The question here is which pressure gives HfNi2Si2 (I4/mmm) a volume per atom of 13.410 Å³, within 0.030 Å³. We calculate the volume per atom with PBE, using VASP. Our runs are limited to the settings 0, 3, 6 and 9 GPa.

The search starts at 0 GPa, where the result is 13.643 Å³.

The current value is too high, and pressure lowers the volume per atom. The next setting is therefore 6 GPa. It returns 13.213 Å³.

A linear estimate from the last two points puts the target at about 3.3 GPa. The closest setting available is 3 GPa, and it yields 13.418 Å³.

With 13.418 Å³ at 3 GPa, the search reaches its target. It needs three runs.